### Screening crystals that contain silver by elastic constant C12

We looked for a crystal among 11 crystals that contain silver whose elastic constant C12 is 82.0 GPa, within 3.0 GPa, calculating one candidate at a time using PET-OMat-S in UPET. Previous calculations already provide the formation energy for all candidates. They are collected in the table.

```
candidate    structure  formation energy (eV/atom)
Ag2RhIr           P3m1                      0.1571
In3Ag5           P-3m1                      0.0408
ZnAg         CsCl type                     -0.0521
CuAgIrRu          P4mm                      0.1575
LaNiAg           P-62m                     -0.2918
InAgSe2           P3m1                     -0.3576
HfAgGe          I4/mmm                     -0.3541
CrAgSe2           R-3m                     -0.2972
MnCuAgSnSe4        I-4                     -0.3187
Li2InAg          F-43m                     -0.3118
In2AgAuSn2       P-6m2                      0.0001
```

Earlier data on crystals that contain silver point the way here. Those with a higher formation energy mostly show a higher elastic constant C12.

1. The search begins with Li2InAg, which gives 35.9 GPa.
2. Below the target, so the search turns to a higher formation energy. For In3Ag5, with a formation energy of 0.0408 eV/atom, the result is 50.5 GPa.
3. The value falls short, which points to a crystal with a higher formation energy. Next is CuAgIrRu (0.1575 eV/atom), giving 82.8 GPa.

That matches the target of 82.0 GPa, and the search ends with this crystal.